Crystals of two elements: locating a target maximum zone-centre phonon frequency without LO shift

Among 12 crystals of two elements, which has a maximum zone-centre phonon frequency without LO shift of 139.63 cm⁻¹, within 8.00 cm⁻¹? We calculate the maximum zone-centre phonon frequency without LO shift for one candidate after another with LDA in SIESTA 5.4.2.

Values of mean nearest-neighbour distance for the candidates, known from earlier calculations, are given in the table.

| candidate | structure | mean nearest-neighbour distance (Å) |
|---|---|---|
| WO2 | R3m | 2.02 |
| CdO | rock salt | 2.33 |
| PtRu3 | P-6m2 | 2.61 |
| Al2Co | antifluorite | 2.41 |
| AlRh | CsCl type | 2.56 |
| Ru3Ge | Cu3Au type | 2.67 |
| SnSe | P4/nmm | 2.88 |
| AuPd3 | Cu3Au type | 2.75 |
| SrSe2 | I4/mmm | 2.71 |
| Ru3W | Pmmm | 2.66 |
| RhP4 | Immm | 2.35 |
| WMo | Cmmm | 2.70 |

For crystals of two elements, earlier results indicate that the maximum zone-centre phonon frequency without LO shift is mostly lower where the mean nearest-neighbour distance is larger. The choice of candidates follows this trend.

Start with PtRu3. The result is 293.76 cm⁻¹. The value exceeds the target, so the choice moves to a larger mean nearest-neighbour distance. SnSe (2.88 Å) gives 124.07 cm⁻¹. From the last two results, a linear estimate gives a mean nearest-neighbour distance of roughly 2.86 Å. Among the candidates left, AuPd3 is nearest with 2.75 Å. The result is 227.91 cm⁻¹. After three runs, the interval for mean nearest-neighbour distance has narrowed to 2.75 Å to 2.88 Å. This follows from the results and from the rule used to choose each candidate. Since no untried candidate lies in the interval, no further run is made. The closest value found was 124.07 cm⁻¹, obtained for SnSe.